## CaMg2Sb2 (P-3m1): pressure required for a target lattice parameter a

The pressure is sought at which CaMg2Sb2 (P-3m1) has a lattice parameter a of 4.6026 Å, within 0.0090 Å, using calculations with PBEsol in SIESTA 5.4.2. Calculations are available only at 0, 2, 4, 6 and 8 GPa.

Starting at 0 GPa, the result is 4.6514 Å. Since pressure usually shortens the lattice parameters and the present value is too high, 4 GPa is the natural next setting. It yields 4.5510 Å.

By a linear estimate from the last two runs, the target lies at about 1.9 GPa. The nearest setting, 2 GPa, yields 4.5975 Å. This is close enough to the target, and three runs suffice.